We search for the thickness of a film with (110) faces that gives AlAs (zinc blende) a minimum direct gap of 2.087 eV within 0.030 eV. The minimum direct gap is calculated with r2SCAN in GPAW 26.7.0. Only the settings 4, 8, 12 and 16.1 Å are available for calculation.

Starting at 12 Å, the result is 1.956 eV. The result is below the target. A second run at 4 Å is needed to find the direction. It gives 2.596 eV. The target lies between the results at 4 Å and 12 Å. The next run is at 8 Å, between the two, and gives 2.072 eV. This result matches the target of 2.087 eV within the tolerance. The search ends here, after three runs.